## Screening crystals of space group P-3m1 that contain oxygen for a given shear modulus

This section looks for a shear modulus of 36 GPa, within 3 GPa, among 12 crystals of space group P-3m1 that contain oxygen. We compute the shear modulus of each candidate separately, with MACE-MPA-0 in MACE. The following table lists the formation energy of the candidates. All values come from earlier calculations.

```
candidate,formation energy (eV/atom)
Hf2NbO6,-3.2679
GaAu2BiO4,-0.9355
Ba3Zr2HfO9,-3.4293
Sc3GaCu4O8,-2.2350
LaScAl2O6,-3.2550
TiZnAg2O4,-1.4297
LuScTi2O6,-3.3491
ZrHfTaO6,-3.2406
Y2CuAgO4,-2.4553
LuInCu2O4,-1.9395
HfAl2CdO6,-2.7613
Na3Ta2NbO9,-2.7192
```

Earlier work on crystals of space group P-3m1 that contain oxygen shows a trend. A higher formation energy mostly comes with a lower shear modulus. The next candidate is chosen with this in mind.

We start with Sc3GaCu4O8. The calculated shear modulus is 45 GPa. This lies above the target. We therefore try LuInCu2O4, whose formation energy is higher, at -1.9395 eV/atom. Its result is 35 GPa. This is the answer. LuInCu2O4 reaches 35 GPa and meets the target after two runs.